# Screening point defects in crystals that contain molybdenum by change in volume per atom

Calculations with MACE-MPA-0+D3(BJ) in MACE 0.3.16, made for one candidate at a time, are to find which of 14 point defects in crystals that contain molybdenum has a change in volume per atom of 1.246 %, within 0.100 %. The table below lists the distance to the site's neighbours of each candidate, taken from calculations made earlier.

| candidate | crystal structure | defect | mean distance to neighbours (Å) |
|---|---|---|---|
| W2Mo2TeSe7 | P3m1 | In-doped, cell of 36 atoms | 2.7146 |
| W2Mo2Se5S3 | P3m1 | Cr-doped, cell of 36 atoms | 2.3856 |
| WMoS4 | P-6m2 | P-doped, cell of 24 atoms | 2.4130 |
| WMo3Se5S3 | P3m1 | P-doped, cell of 36 atoms | 2.3937 |
| WMo3Se4S4 | P3m1 | 25% P | 2.4145 |
| Mo2TeSe3 | P3m1 | Bi-doped, cell of 24 atoms | 2.8276 |
| Rb2MoO4 | C2/m | N-doped, cell of 28 atoms | 1.7726 |
| Mo2TeSeS2 | P3m1 | Bi-doped, cell of 24 atoms | 2.8489 |
| WMo2Si6 | C222 | 4.17% Al | 2.6173 |
| WMo3S8 | Pmm2 | Se-doped, cell of 24 atoms | 2.5186 |
| WMo2S6 | Cm | Bi-doped, cell of 27 atoms | 2.6608 |
| Mo2SeS3 | P-3m1 | Bi-doped, cell of 36 atoms | 2.8512 |
| WMoSeS3 | P3m1 | Nb-doped, cell of 36 atoms | 2.5057 |
| MoSe2 | P6_3/mmc | Y-doped, cell of 24 atoms | 2.7018 |

The choice of candidates rests on earlier results for point defects in crystals that contain molybdenum: in these, a larger distance to the site's neighbours usually comes with a larger change in volume per atom.

For Cr-doped W2Mo2Se5S3, the first candidate, the calculated change in volume per atom is 0.019 %.

The result is too low. The next candidate therefore has a larger distance to the site's neighbours: WMo2Si6 with 4.17% Al, at 2.6173 Å, which gives 0.434 %.

To raise the value, a crystal with a larger distance to the site's neighbours is needed. Bi-doped Mo2TeSe3, with 2.8276 Å, gives 1.298 %.

With this result the search is complete after three runs, and this crystal is the one sought.